Among 10 crystals with the wurtzite structure, a crystal with a minimum direct gap of 1.6 eV (tolerance 0.3 eV) is sought. Candidates are calculated one after the other with r2SCAN using VASP. All crystal structures had first been relaxed with PBEsol before the values were calculated. For each candidate, the mean atomic mass is available in advance, as shown below.

| candidate | mean atomic mass (u) |
|---|---|
| BN | 12.4 |
| BeO | 12.5 |
| BP | 20.9 |
| AlN | 20.5 |
| AgBr | 93.9 |
| ZnSe | 72.2 |
| GaN | 41.9 |
| InSb | 118.3 |
| CdO | 64.2 |
| CdSe | 95.7 |

Among crystals with the wurtzite structure, those with a higher mean atomic mass have mostly been found to have a smaller minimum direct gap. The choice is guided accordingly.

A first calculation is made for BeO, giving 8.5 eV. As the value lies above the target, CdSe is selected, having a higher mean atomic mass of 95.7 u. It gives 1.2 eV. A straight line through the last two results puts the target at a mean atomic mass of about 91.1 u. Of the candidates left, AgBr comes nearest, at 93.9 u. It gives 1.5 eV. This is the crystal that was sought, and the search ends after three runs.